## Searching crystals of space group R3m that contain phosphorus for a target minimum optical phonon frequency

The question here is which of 11 crystals of space group R3m that contain phosphorus has a minimum optical phonon frequency of 22.0 cm⁻¹, within 5.0 cm⁻¹. The minimum optical phonon frequency is calculated with GFN1-xTB in tblite, one candidate at a time.

Each candidate's mean atomic mass is known in advance and appears in the table below.

```
candidate    mean atomic mass (u)
AlIn6As2P5                     73
B5P4N                          19
B5SbAs2P2                      39
Ga2In3P5                       64
Al2Ga5As5P2                    60
Ga7As5P2                       66
GaB4P2N3                       22
Al7As5P2                       45
In7As5P2                       89
B4P3N                          19
Al4SbP3                        40
```

We rely on a trend seen in earlier results for crystals of space group R3m that contain phosphorus. Those with a higher mean atomic mass mostly have a lower minimum optical phonon frequency.

1. We start with B5SbAs2P2. Its minimum optical phonon frequency is 73.0 cm⁻¹.
2. The value is too high, which points to a higher mean atomic mass. The next choice, Ga2In3P5 at 64 u, yields 37.1 cm⁻¹.
3. From a linear estimate based on the last two results, the target should lie at a mean atomic mass of roughly 75 u. We take AlIn6As2P5, whose mean atomic mass of 73 u is nearest, and get 22.0 cm⁻¹.

This is the crystal we were looking for, and the search ends here.